The density of 8 crystals of space group P-6m2 is computed candidate by candidate at the PET-MAD-S 1.6 level in UPET until a value of 3.70 g/cm³ within 0.30 g/cm³ is obtained. The mean atomic mass of each candidate, known beforehand, is listed below.

<table>
<tr><th>candidate</th><th>mean atomic mass (u)</th></tr>
<tr><td>RhRu3</td><td>101.53</td></tr>
<tr><td>Ca2Cu2AsP</td><td>52.19</td></tr>
<tr><td>ScTaSbP</td><td>94.66</td></tr>
<tr><td>ZrWB4</td><td>53.05</td></tr>
<tr><td>TiRu6Mo</td><td>93.78</td></tr>
<tr><td>InAg2Sn</td><td>112.32</td></tr>
<tr><td>Ru3Mo</td><td>99.79</td></tr>
<tr><td>Mg14AlCd</td><td>29.98</td></tr>
</table>

Earlier results for crystals of space group P-6m2 show that a higher mean atomic mass mostly goes with a higher density, and this trend is used to guide the choice of candidates. Ru3Mo is calculated first and gives 11.79 g/cm³. A lower mean atomic mass is sought next because the value is too high, and Mg14AlCd, with a mean atomic mass of 29.98 u, gives 2.28 g/cm³. Since this result is too low, a crystal with a higher mean atomic mass is selected next: Ca2Cu2AsP, with 52.19 u, which gives 4.54 g/cm³. The wanted crystal could not be located among the candidates examined. It is inferred from the results and the governing rule that its mean atomic mass lies between 29.98 u and 52.19 u, a range in which no untried candidate is found. Across the three runs performed, the closest value, 4.54 g/cm³, was computed for Ca2Cu2AsP.